### Search over biaxial strain in the (100) plane for a target density of HgPt10Si2Pb (Pmmm)

At which biaxial strain in the (100) plane does the density of HgPt10Si2Pb (Pmmm) reach 18.092 g/cm³, within 0.010 g/cm³? PBEsol calculations in VASP answer this. Runs can be done only at -1.5, -1, -0.5 and 0 %.

A first calculation at 0 % yields 17.898 g/cm³. The current result is too low. Because stretching a crystal usually lowers its density, the step goes to -0.5 %. It gives 17.963 g/cm³. A linear estimate based on the last two runs gives about -1.49 %. The closest setting available is -1.5 %, with 18.093 g/cm³. That meets the target 18.092 g/cm³ within the tolerance. Search complete after three runs.

For reference, the following table collects the runs described above in the order in which they were made.

```
strain (%)  density (g/cm³)
0                    17.898
-0.5                 17.963
-1.5                 18.093
```